Biaxial strain in the (0001) plane and the in-plane stress of ZnCoAsBr (R3m)

The task is to find the biaxial strain in the (0001) plane that brings the in-plane stress of ZnCoAsBr (R3m) to 1.0 GPa. A deviation of up to 0.2 GPa is accepted. We use PET-MAD-S 1.6 in UPET. The available settings are -2.4, -1.2, +1.2 and +2.4 %. No others can be used.

We start at -1.2 %. The result is -1.0 GPa.

A value that is too low calls for a change of setting. Since more stretching needs more tensile stress, the change went toward +2.4 %. This gave 2.0 GPa.

Drawing a straight line through the last two results gives about +1.2 %. The run at +1.2 %, the nearest setting, yields 1.0 GPa.

This meets the target of 1.0 GPa within the tolerance. The search ends after three runs.